Target: a band gap of 2.965 eV, within 0.200 eV. Candidates: 11 crystals of space group Ibam. Each is calculated in turn with PBE+D3(BJ) in GPAW 26.7.0. The table below gives the volume per atom of every candidate. These values come from earlier calculations.

```
candidate,volume per atom (Å³)
CdCl2,27.5
GeS2,25.1
SnSe2,31.3
ZnCl2,25.9
BeBr2,26.5
BeCl2,22.0
BeF2,11.5
SiSe2,26.8
MgCl2,25.5
SiTe2,31.7
SiS2,23.6
```

For crystals of space group Ibam, earlier results indicate that the band gap is mostly smaller where the volume per atom is larger. The search uses this to decide which candidate to try.

The search starts with BeBr2. The result is 5.340 eV.

The result is above the target. SiTe2 has a larger volume per atom (31.7 Å³) and is tried next. It gives 0.000 eV.

By a straight line through the two latest results, the target lies near a volume per atom of 28.8 Å³. CdCl2 is closest among the rest, at 27.5 Å³, and gives 3.097 eV.

This crystal meets the target. Done.